# Tuning the mean nearest-neighbour distance of CdS (zinc blende) through the biaxial strain in the (001) plane

Using LAMMPS at the Stillinger-Weber level, I search for the biaxial strain in the (001) plane that brings the mean nearest-neighbour distance of CdS (zinc blende) to 2.549 Å, with a tolerance of 0.002 Å. Only the settings 0, +1, +2 and +3 % could be computed, so the answer has to be chosen from among them.

At 0 %, the first calculation yields 2.527 Å. At this point my result was too low. It is known that stretching a crystal usually moves its atoms apart, so the next setting I chose was +1 %, and it yielded 2.538 Å.

Drawing a straight line through the two most recent results, I place the target at about +2.0 %. The calculation at +2 %, the closest setting available, yields 2.549 Å. The result agrees with 2.549 Å within the tolerance, which concluded the search. In total I made three runs.